Calculations with r2SCAN in GPAW 26.7.0 were used to find the thickness of a hydrogen-capped film with (111) faces at which C (diamond) attains a minimum direct gap of 2.99 eV, within 0.03 eV. Runs are restricted to the settings 4.1, 10.3, 16.5 and 22.6 Å.

Initially, a value of 3.16 eV was obtained at 10.3 Å.

As the value was too high and the direction of change was not yet known, a second run was made at 22.6 Å. It gave 2.92 eV.

The results at 10.3 Å and 22.6 Å bracket the target. At 16.5 Å, between them, 3.01 eV was obtained.

The value agrees with the target of 2.99 eV within the tolerance, and the search was therefore stopped after three runs.